The question: at which biaxial strain in the (110) plane does the Fermi velocity of V2CN (P4/mmm) reach 4.714 ×10⁵ m/s, within 0.010 ×10⁵ m/s? Calculations with PBEsol in FLEUR answer it. The atomic positions and cells had already been relaxed with PBE. Only the settings -2.4, -1.6, -0.8 and 0 % are open to us.

We begin at −1.6 %. The result is 4.667 ×10⁵ m/s. This value is too low. One run does not show which way to go. So a second run is made at 0 %, and it gives 4.501 ×10⁵ m/s. Draw a straight line through the last two results. It meets the target near −2.05 %. We run the nearest setting, −2.4 %, and get 4.718 ×10⁵ m/s. This falls within the tolerance. No further runs are needed.